## Target density of Fe3Te2Se (P4mm): search over the strain along [100] under uniaxial stress

At which strain along [100] under uniaxial stress does Fe3Te2Se (P4mm) reach a density of 7.205 g/cm³, within 0.005 g/cm³? This is answered with PBE+D3(BJ) calculations in VASP 6.6.1. Only the settings -3, -1.5, 0, +1.5 and +3 % are available for calculation.

Run 1 is at +1.5 % and gives 7.172 g/cm³. The last result was too low. The relevant physical fact is that stretching a crystal usually lowers its density. Accordingly, 0 % was chosen next. This run gave 7.196 g/cm³. The change was in the right direction but too small. A run further on, at −1.5 %, gives 7.220 g/cm³. Between −1.5 % and 0 % there is no further setting to try. The results for these two settings enclose the target of 7.205 g/cm³. Neither is close enough to it. The best available choice is 0 %, which gives 7.196 g/cm³. A linear estimate puts the target at about −0.6 %.